The biaxial strain in the (001) plane required for the volume per atom of YScGa2O6 (P2_1/c) to reach 11.474 Å³, within a tolerance of 0.010 Å³, is located by a series of PBEsol runs in Quantum ESPRESSO. Only the settings -3, -2, -1 and 0 % were accessible to the calculations.

At 0 %, a value of 11.631 Å³ is obtained. The value obtained so far was too high. Since stretching a crystal usually gives it more volume, the search was moved to −2 %, where 11.469 Å³ was obtained. With this value, the target of 11.474 Å³ is reached within the tolerance after two runs, and the search was stopped.